I looked for the pressure at which TaSbO5 (I4mm) has a lattice parameter c of 8.346 Å, allowing 0.070 Å either way, and used PET-MAD-S 1.6 in UPET 0.3.1 for every run. The settings are limited to 0, 5, 10, 15 and 20 GPa, so any run has to use one of them.

The first run, at 0 GPa, gave 9.133 Å. The value so far is too high. Since pressure usually shortens the lattice parameters, I moved to 5 GPa, which gave 8.837 Å. A straight line through the last two runs reaches the target at about 13.3 GPa. The nearest setting available is 15 GPa, and it gave 8.329 Å. Since this lies within the tolerance, no further runs were needed. The search took three runs in total.